The aim here is to find the strain along [1-100] under uniaxial stress at which YSc4N5 (R-3m) has a transverse strain of 0.207 %, to within 0.040 %. The runs were done with PBEsol in VASP 6.6.1. Calculations are available only at the following settings: -2, -1, +1 and +2 %.

At +2 %, the starting point, the result is -0.376 %.
The value so far is too low. Since a crystal that is stretched in one direction usually shrinks across it, the next setting to try is +1 %, which gives -0.193 %.
From the last two runs, a linear estimate places the target at about -1.2 %. At -1 %, the closest available setting, the result is 0.200 %.
The search is finished: the result lies within the tolerance, reached in three runs.

Each run discussed above appears in the table below, in the order it was performed.

| strain (%) | transverse strain (%) |
|---|---|
| 2 | -0.376 |
| 1 | -0.193 |
| -1 | 0.200 |